There are 10 crystals that contain magnesium to choose from. We want one whose minimum direct gap is 6.140 eV, within 0.100 eV, and we calculate one candidate at a time with TPSS in VASP. The atomic positions and cell shapes had already been relaxed with PBE. The present calculations start from those structures. The table below gives the mean atomic mass of each candidate, which is known in advance.

| candidate | structure | mean atomic mass (u) |
|---|---|---|
| MgSiO3 | R-3 | 20 |
| MgCdSeS | Pmm2 | 62 |
| MgZn2SnO4 | P-42m | 42 |
| MgZnSeS | Pmm2 | 50 |
| Mg2TiGeO6 | R3 | 27 |
| MgZn2CdO4 | P-42m | 41 |
| Mg2ZnO3 | C2/m | 27 |
| MgO | wurtzite | 20 |
| Mg2HfSn2O8 | C2/m | 46 |
| Mg5TeSe3S | Imm2 | 52 |

Among crystals that contain magnesium, a higher mean atomic mass has mostly gone with a smaller minimum direct gap in earlier results. This helps us decide which candidate to try. We begin with Mg2TiGeO6. Its minimum direct gap comes out as 3.364 eV. The result falls short of the target. So we look for a lower mean atomic mass and take MgSiO3, with 20 u. Its result is 6.091 eV. The result lies within the tolerance, so we have found the crystal we wanted after two runs.